Which share of I replaced by Br gives Na2ReI6 (single layer) the band gap we want?

For Na2ReI6 (single layer), the aim is a band gap of 0.975 eV, within 0.010 eV. The question is what share of I replaced by Br gets there, and PBEsol calculations in VASP answer it. Here the choice is restricted: a run can be set up at 0, 33.3, 50, 83.3 and 100 %, but nowhere else.

The search opens at 100 %, with a result of 1.031 eV.

With the first run at a limit of the range and its value too high, the remaining candidates all lie on one side. Trying 50 % next gives 0.879 eV.

The last two points, joined by a straight line, suggest about 82 %. Taking the nearest setting, 83.3 %, the result is 0.974 eV.

That is within the tolerance, so the search ends after three runs.